Locating a crystal with a specified density among crystals that contain phosphorus

To find a crystal among 11 crystals that contain phosphorus with a density of 2.34 g/cm³, within 0.10 g/cm³, the candidates were calculated one by one with GFN1-xTB, using tblite. Each candidate's mean atomic mass was available in advance and is shown in the table below.

| candidate | structure | mean atomic mass (u) |
|---|---|---|
| Ga4InAs4P | I-4 | 72.44 |
| GaAlP2 | F-43m | 39.66 |
| Ga8SbP7 | Cm | 56.02 |
| ScB5P6 | Amm2 | 23.74 |
| Al2InP3 | Cm | 43.62 |
| Al12SbAsP10 | Amm2 | 34.59 |
| Ga4In4As3P5 | Amm2 | 69.86 |
| B8PN7 | Fmm2 | 13.47 |
| AlB3P2N2 | P-6m2 | 18.67 |
| Al7AsP6 | R3m | 32.12 |
| Al4In2AsP5 | P3m1 | 47.28 |

In selecting candidates, I relied on the trend found earlier for crystals that contain phosphorus: those with a higher mean atomic mass mostly showed a higher density.

1. The calculation for GaAlP2, the first candidate, gave 3.00 g/cm³.
2. To bring the value down, the search moved to a lower mean atomic mass: ScB5P6, with 23.74 u, gave 2.57 g/cm³.
3. Based on a linear estimate from the last two results, the target corresponded to a mean atomic mass of about 15.22 u. Next came B8PN7, the nearest remaining candidate (13.47 u), which gave 2.29 g/cm³.

With this result the crystal being looked for had been found, after three runs.